The aim is to find, among 15 crystals of space group P4mm that contain nitrogen, one with a minimum direct gap of 0.71 eV (tolerance 0.03 eV). Each candidate is calculated in turn with PBEsol in VASP 6.6.1. Below are the volumes per atom of the candidates, as found in earlier calculations.

```
candidate	volume per atom (Å³)
Sc2GaInN4	11.197
Y2ScGaN4	12.592
ScAl2GaN4	9.417
SrMg2N2	16.207
Sr2TaGaN4	14.919
ScGa2InN4	10.798
Y2ScInN4	13.189
YScIn2N4	12.720
SrTaNO2	13.294
Ba2ZrHfN4	17.791
BaNbNO2	14.149
YScGa2N4	11.386
Ca2TaGaN4	13.958
Ba2TaGaN4	16.292
ScAl2InN4	10.299
```

Among crystals of space group P4mm that contain nitrogen, a larger volume per atom has mostly gone with a larger minimum direct gap in earlier results. The choice follows this.

For Ca2TaGaN4, the first candidate, the result is 1.20 eV. Since the value is too high, we pick ScAl2InN4 with its smaller volume per atom (10.299 Å³) and obtain 0.71 eV. This lies close enough to the target of 0.71 eV, which makes this crystal the answer.